For Sc3In2N5 (Immm) we search for the biaxial strain in the (100) plane that gives a volume per atom of 11.620 Å³ within 0.040 Å³. Each run is a PBEsol calculation in SIESTA 5.4.2. The setup allows runs at -1.5, 0, +1.5 and +3 % and at nothing in between.

Starting point: 0 %, which gives 11.886 Å³.

The value so far is too high. Since stretching a crystal usually gives it more volume, the next setting to try is −1.5 %, which gives 11.626 Å³.

Target reached: −1.5 % gives 11.626 Å³, close enough to 11.620 Å³.